This search covers 13 crystals that contain nitrogen. The target is an effective electron mass of 0.303 mₑ, with a tolerance of 0.050 mₑ, and I calculate the candidates singly with WC in GPAW.

For each candidate, the minimum direct gap from earlier calculations is listed below.

| candidate | structure | minimum direct gap (eV) |
|---|---|---|
| YAlN2 | R-3m | 2.1 |
| Al3P2N | I-4m2 | 0.8 |
| TiSi5N8 | F-43m | 3.2 |
| ScAlGa2N4 | P3m1 | 2.4 |
| YScGaN3 | P3m1 | 1.8 |
| AlB2N3 | Imm2 | 3.1 |
| YGaN2 | R-3m | 1.9 |
| InBN2 | P3m1 | 0.8 |
| ScInN2 | P3m1 | 1.4 |
| NaN3 | R-3m | 4.5 |
| Cu2CN2 | I4/mmm | 1.3 |
| GaBN2 | P3m1 | 3.0 |
| Si5CN8 | F-43m | 2.0 |

Earlier results for crystals that contain nitrogen indicate that the effective electron mass tends to be larger when the minimum direct gap is larger, so I chose candidates with this in mind.

I started with ScInN2. Its effective electron mass comes out as 0.203 mₑ.

The value is too low. So the next pick is YScGaN3, whose minimum direct gap is larger, at 1.8 eV. It gives 0.350 mₑ.

With this result, I have found the crystal I was looking for, after two runs.